Calculations with PBE in SIESTA 5.4.2 are made, one candidate after another, to find which of 13 crystals that contain thallium reaches a band gap of 2.82 eV within 0.10 eV.

For each of the candidates, the formation energy is already known from previous calculations and is shown below.

| candidate | structure | formation energy (eV/atom) |
|---|---|---|
| InTl2CuCl6 | P-3m1 | −1.14 |
| Mg2TlHgPt2Si2 | P3m1 | −0.38 |
| Na6ZnTl2 | C2/m | −0.03 |
| Tl2SnPbI6 | P4/m | −0.81 |
| InTl2AgCl6 | P-3m1 | −1.17 |
| NaZn2TlF6 | Pmm2 | −2.40 |
| TlAgTe | Pnma | −0.21 |
| Mg2AlTl | F-43m | 0.13 |
| K2TlAuI6 | P4/mmm | −0.90 |
| InTlPb2I6 | Amm2 | −0.87 |
| InTl2AuCl6 | P-3m1 | −1.03 |
| TlCuO | Cmme | −0.41 |
| Mg2GaTl | F-43m | 0.05 |

The choice follows a trend seen in earlier results for crystals that contain thallium, in which a higher formation energy mostly goes with a smaller band gap.

The first candidate is TlAgTe, for which the band gap comes out as 0.69 eV. The value lies below the target. The search therefore turns to InTl2AgCl6, whose formation energy of −1.17 eV/atom is lower, and obtains 2.76 eV. This crystal is the one sought, and the search concludes after two runs.